Which of 10 crystals of space group P-6m2 has an elastic constant C44 of 48 GPa, within 5 GPa? To find out, we calculate the elastic constant C44 with PBE in VASP 6.6.1 for one candidate after another. Earlier calculations give the volume per atom for every candidate, as shown in the following table.

| candidate | volume per atom (Å³) |
|---|---|
| Ca3Se2S | 25.69 |
| Sr3Se2S | 30.27 |
| Zr2TaNbN4 | 11.37 |
| Ba3Se2S | 36.08 |
| WMo3N4 | 10.17 |
| CdPt2Sn | 20.84 |
| YAlN2 | 14.16 |
| Sr2TlAsI2 | 39.04 |
| Tl3BrCl2 | 35.87 |
| GaInBi2O6 | 14.88 |

We rely on a trend seen in earlier results for crystals of space group P-6m2. Those with a larger volume per atom mostly have a lower elastic constant C44. For the first candidate, Tl3BrCl2, the elastic constant C44 comes out as 7 GPa. Too low. Moving to a smaller volume per atom, the search takes Sr3Se2S, at 30.27 Å³, which returns 25 GPa. Drawing a straight line through the last two results, we expect the target near a volume per atom of 23.11 Å³. CdPt2Sn, with 20.84 Å³, is the nearest remaining candidate and gives 49 GPa. That matches the target of 48 GPa, so this crystal is the one sought.